Calculations with PBEsol, run in CP2K, were set up to find the pressure at which the lattice parameter a of InGeSbTe4 (I-4m2) reached 5.812 Å, give or take 0.010 Å. Only a fixed set of settings was available for the simulations: 0, 2, 4, 6 and 8 GPa.

The first run, at 0 GPa, gave 6.058 Å.

With the current value too high, the search drew on a basic fact: pressure usually shortens the lattice parameters. Following it, the next run was made at 2 GPa and gave 5.984 Å.

According to a linear estimate from the last two points, the target lay at about 6.6 GPa. The run at 6 GPa, the nearest setting, gave 5.866 Å.

Fitting a straight line to the last two runs gave an estimate of about 7.8 GPa. The closest available setting was 8 GPa, and it yielded 5.816 Å.

This result fell within the tolerance, so no further runs were needed. In all, the search took four runs.